Adjusting pressure to reach a chosen mean nearest-neighbour distance in ZrHf3O8 (Cmmm)

Goal: a mean nearest-neighbour distance of 2.1379 Å (within 0.0020 Å) for ZrHf3O8 (Cmmm), to be reached by adjusting the pressure. All runs used PBEsol in VASP. Runs were possible only at 0, 5, 10 and 15 GPa.

Started at 0 GPa. Result: 2.1740 Å. So far the result was too high. It is known that pressure usually brings the atoms closer together. On that basis 10 GPa was chosen next. It gave 2.1492 Å. A straight line through the last two runs reached the target at about 14.6 GPa. The nearest available setting was 15 GPa, which gave 2.1381 Å. That met the target within the tolerance. The search was closed after three runs.

The runs were as follows, in the order they were done.

```
pressure (GPa)  mean nearest-neighbour distance (Å)
0                                            2.1740
10                                           2.1492
15                                           2.1381
```